Worked example: choosing from crystals that contain copper by Young's modulus

Which of 12 crystals that contain copper has a Young's modulus of 98 GPa, to within 8 GPa? The Young's modulus is calculated with PET-OMat-S in UPET 0.3.1, one candidate at a time.

We begin with the formation energy of each candidate, known from previous calculations and set out below.

```
candidate,structure,formation energy (eV/atom)
TiTaCu,P4/nmm,-0.07
AlNiCuW,P4mm,-0.13
MgFeCuMo,P4mm,0.28
Co6Ni5Cu,P3m1,0.00
CuPb2S3,P-6,-0.19
Cu5SeS4,R3m,-0.17
NiCuAg4Sn2,P-4m2,0.00
Ni3Cu,Cu3Au type,0.04
Al3CuAs2S2,P-4m2,-0.62
Zr3HfCu2,P2/m,-0.14
Rb4CuAsBr3,P-6m2,-1.17
In3Cu2Au2Sn,Pmm2,-0.09
```

Previous results for crystals that contain copper suggest that a higher formation energy generally accompanies a higher Young's modulus. The choice of candidate is guided by this.

The first candidate is Ni3Cu, whose Young's modulus comes out at 208 GPa. To bring the value down, we move to Al3CuAs2S2, whose formation energy of -0.62 eV/atom is lower. Its result is 96 GPa. That matches the target of 98 GPa, so this crystal is the one sought.